# Ba2ZrTiO6 (Fm-3m): band gap against pressure

Exercise: at which pressure does the band gap of Ba2ZrTiO6 (Fm-3m) reach 3.77 eV, within 0.02 eV? We answer this with HSE06 calculations in VASP. The geometries used here come from an earlier relaxation with PBE. Consider only 0, 5, 10, 15 and 20 GPa, since runs at any other setting are not possible here.

The run at 0 GPa returns 3.71 eV. The first value is too low, and it was obtained at an end of the range. Only one direction is left. Setting 10 GPa gives 3.88 eV.

A linear estimate based on the last two runs gives about 3.5 GPa. At 5 GPa, the nearest available setting, the result is 3.80 eV. The search ends without a setting that meets the target 3.77 eV. The results for the neighbouring settings 0 GPa and 5 GPa bracket it, yet both lie outside the tolerance. Setting 5 GPa comes closest, with 3.80 eV. By linear interpolation, the target would be reached at about 3.3 GPa.